Determination of the biaxial strain in the (100) plane that gives MoP2 (Cmc2_1) a prescribed strain normal to the plane

The question considered here is at which biaxial strain in the (100) plane the strain normal to the plane of MoP2 (Cmc2_1) reaches −0.866 %, to within 0.100 %. It is answered by calculations with HSE06 in the unnamed code. Only the settings -2, -1, +1 and +2 % are accessible to calculation.

Starting at +2 %, one obtains −1.060 %.

At this stage the result is too low. It is known that a crystal that is stretched in a plane usually gets thinner across it, and the search therefore moves to +1 %, where the value is −0.558 %. The target of −0.866 % lies between the results for the neighbouring settings +1 % and +2 %, but neither result is within the tolerance. The closer of the two is +2 %, with −1.060 %. A straight line between the two results reaches the target at about +1.6 %.